### Crystals that contain scandium: search by effective electron mass

Among 9 crystals that contain scandium, a crystal is sought whose effective electron mass is 2.247 mₑ ± 0.070 mₑ. Candidates are calculated one by one with optB88-vdW in VASP 6.6.1. The atomic positions and cell shapes come from an earlier relaxation with PBEsol.

Known minimum direct gap of the candidates (earlier calculations):

| candidate | minimum direct gap (eV) |
|---|---|
| ScAlN2 (Pna2_1) | 2.63 |
| ScInN2 (C2/m) | 1.50 |
| ScGaO3 (C2/m) | 4.13 |
| Sc2AlGaO6 (P-6m2) | 3.44 |
| LuScSi2O7 (C2) | 4.88 |
| ScH2F (P4/mmm) | 2.21 |
| Sc3Al2N5 (C2/m) | 1.48 |
| Sc2SiGeO7 (Cm) | 4.65 |
| ScInO3 (R3c) | 2.94 |

In earlier results for crystals that contain scandium, the effective electron mass mostly rises with the minimum direct gap: a larger minimum direct gap goes with a larger effective electron mass. The candidates are chosen accordingly.

The first run, on Sc2AlGaO6, yields 0.583 mₑ. The value is below the target, which calls for a larger minimum direct gap. Sc2SiGeO7, at 4.65 eV, gives 2.304 mₑ. This is the crystal sought. The search is complete after two runs.